Finding the biaxial strain in the (001) plane that gives Al3SbP2 (I-4m2) a chosen minimum direct gap

For Al3SbP2 (I-4m2), which biaxial strain in the (001) plane gives a minimum direct gap of 2.01 eV, within 0.01 eV? We answer this with calculations in GPAW 26.7.0, using GLLB-SC. All structures had first been relaxed with PBEsol, and the calculations were then done on them. Runs are possible at -0.8, 0, +0.8 and +1.6 % and at no other settings.

We begin at 0 %, which gives 2.09 eV.
That is too high, and one run does not show which way to go, so a second run is made at +1.6 %. It gives 2.12 eV.
The last step went the wrong way, so the next run is at −0.8 %, on the other side. It gives 2.01 eV.
The result falls within the tolerance, so no further runs are needed. In all, three runs were made.